This section follows a search for the biaxial strain in the (001) plane that gives LiZnAs (half-Heusler) a volume per atom of 16.597 Å³, within 0.050 Å³, the volume per atom being calculated with PET-OMat-S+D3(BJ) in UPET 0.3.1. It should be kept in mind that the available settings are restricted to -3, -2, -1 and 0 %, and no calculation can be performed between or beyond them.

We begin at -2 %, where the calculation gives 16.242 Å³. It is known that stretching a crystal usually gives it more volume. With the current value too low, this fixes the side on which the search must continue, and the run with -1 % returned 16.479 Å³. The direction was right but the step too small, so the next run is made further on, at 0 %, and gives 16.740 Å³. No available setting gives a result within the tolerance. The target 16.597 Å³ falls between the results for the neighbouring settings -1 % and 0 %, yet both remain too far from it. Of these, -1 % comes closest, at 16.479 Å³. Interpolating linearly between them, the target would be reached near -0.5 %.